Problem: find one of 11 crystals of space group Amm2 with a volume per atom of 11.34 Å³, allowing 0.60 Å³. Calculations use LDA in SIESTA 5.4.2, one candidate at a time. The table lists the known mean atomic mass of every candidate.

| candidate | mean atomic mass (u) |
|---|---|
| Sn3PbO4 | 78.4 |
| SiPN3 | 20.2 |
| Mg2Cd2TeSeS2 | 68.0 |
| HgPb3Te3Se | 160.5 |
| BaSrZr2O6 | 50.3 |
| SnPN3 | 38.3 |
| Nb3CN2 | 53.1 |
| In4As3P | 89.4 |
| GePN3 | 29.1 |
| BaTiO3 | 46.6 |
| Sc3Ir2RuP3 | 79.3 |

In earlier results for crystals of space group Amm2, crystals with a higher mean atomic mass mostly have a larger volume per atom. This rule, which applies to crystals of space group Amm2, directs the search.

For In4As3P, the first candidate, the calculation gives 27.18 Å³.

The result exceeds the target. We therefore choose SiPN3, whose mean atomic mass is lower (20.2 u), and obtain 10.73 Å³.

From the last two results, a linear estimate gives a mean atomic mass of roughly 22.8 u. Among the candidates left, GePN3 is nearest with 29.1 u. The result is 11.77 Å³.

The condition is satisfied, and the search is complete after three runs.